Here the question is at what biaxial strain in the (010) plane the in-plane stress of NaLi2F3 (P2/m) comes to 0.555 GPa within 0.100 GPa, and it is answered by PBEsol calculations run in Quantum ESPRESSO 7.5. Runs are restricted to -1, -0.5, +0.5 and +1 %.

A value of -0.636 GPa is obtained in the first run, at -0.5 %. It is known that more stretching needs more tensile stress. With the current value too low, +1 % is chosen next and yields 1.209 GPa. From a straight line through the two most recent results, the target should be met at roughly +0.47 %. At +0.5 %, the nearest available setting, the result is 0.615 GPa. This lies within the tolerance, so the search ends here.

Listed in the following table, in the order in which they were carried out, are all runs described above.

\begin{tabular}{lr}
\hline
strain (\%) & in-plane stress (GPa) \\
\hline
-0.5 & -0.636 \\
1 & 1.209 \\
0.5 & 0.615 \\
\hline
\end{tabular}